## Which of the germanium-doped crystals has the wanted substitution energy

PBEsol calculations in VASP 6.6.1 are run one candidate at a time to find which of 11 germanium-doped crystals has a substitution energy of 3.696 eV, within 0.200 eV.

For the candidates, earlier calculations provide the distance to the site's neighbours listed here.

| candidate | crystal structure | defect | mean distance to neighbours (Å) |
|---|---|---|---|
| Li9Al4 | C2/m | Ge-doped, cell of 26 atoms | 2.902 |
| ZrHfSi2O8 | I-4m2 | Ge-doped, cell of 36 atoms | 1.732 |
| Al4SbAs2P | Pm | Ge-doped, cell of 32 atoms | 2.458 |
| CaIn2Si2 | Cmm2 | Ge-doped, cell of 30 atoms | 2.780 |
| NbAl3 | I4/mmm | Ge-doped, cell of 36 atoms | 2.823 |
| AlInP2 | R3m | Ge-doped, cell of 28 atoms | 2.491 |
| Ga6AsP5 | P3m1 | Ge-doped, cell of 36 atoms | 2.403 |
| Hg6Si2O7 | C2/m | Ge-doped, cell of 30 atoms | 1.756 |
| HgSiN2 | R3m | Ge-doped, cell of 28 atoms | 1.745 |
| Ta6Ni16Si7 | Fm-3m | Ge-doped, cell of 29 atoms | 2.286 |
| Zr6AlSn | Pm-3 | Ge-doped, cell of 32 atoms | 3.051 |

The choice is guided by earlier results for germanium-doped crystals: those with a larger distance to the site's neighbours mostly have a lower substitution energy.

Starting with Ge-doped AlInP2, the substitution energy comes out as 1.883 eV.

Ge-doped Hg6Si2O7 follows, as its distance to the site's neighbours of 1.756 Å is smaller and the last result was too low. The result is 3.446 eV.

Too low. Next comes Ge-doped ZrHfSi2O8, whose distance to the site's neighbours is smaller at 1.732 Å, and it gives 3.733 eV.

The search is complete, since this crystal's result is within the tolerance.